# Search over share of Ge replaced by C for a target volume per atom of Si7Ge8Sn (F-43m)

At which share of Ge replaced by C does the volume per atom of Si7Ge8Sn (F-43m) reach 14.4 Å³, within 0.5 Å³? Calculations with LDA in VASP answer this. Runs are possible only at 0, 12.5, 62.5, 87.5 and 100 %.

The first run, at 100 %, gives 10.8 Å³.

The first run used an end setting. Its result is too low. So the remaining candidates all lie on one side. The run at 62.5 % comes next. It yields 14.1 Å³.

This matches the target of 14.4 Å³ within the tolerance. The search stops here.